Search for the biaxial strain in the (11-20) plane that gives ScInCu2O4 (P-3m1) the wanted minimum direct gap

The aim is to find the biaxial strain in the (11-20) plane at which ScInCu2O4 (P-3m1) has a minimum direct gap of 1.01 eV (within 0.01 eV), using PBE calculations carried out with VASP. At -0.75, 0, +0.75 and +1.5 %, and at no other setting, runs could be performed.

A value of 0.97 eV is obtained in the first run, at 0 %. With the result too low and no direction yet known, a second calculation at −0.75 % gives 1.01 eV. With this value inside the tolerance, the search is complete.